Locating the biaxial strain in the (0001) plane at which B2O3 (R-3c) attains a prescribed minimum direct gap

We ask what biaxial strain in the (0001) plane brings the minimum direct gap of B2O3 (R-3c) to 4.47 eV, allowing a deviation of 0.02 eV. The answer is sought through calculations with LDA in GPAW 26.7.0. The crystal structures used here had been relaxed beforehand with r2SCAN+rVV10. Only the settings 0, +1, +2 and +3 % are open to calculation, which means that the value in question has to be located within this fixed set.

We begin at +3 %, where the calculation gives 4.34 eV. The search began at an end of the available settings, where the result proved too low. With every remaining option on the opposite side, the natural next step was +1 %, and it produced 4.57 eV. Drawing a straight line through the last two points, one expects the target near +1.9 %. The run at +2 %, the nearest setting to this, yields 4.47 eV. With this value inside the tolerance, the search comes to an end.

Taken together, the runs form the sequence set out in the following table.

```
strain (%),minimum direct gap (eV)
3,4.34
1,4.57
2,4.47
```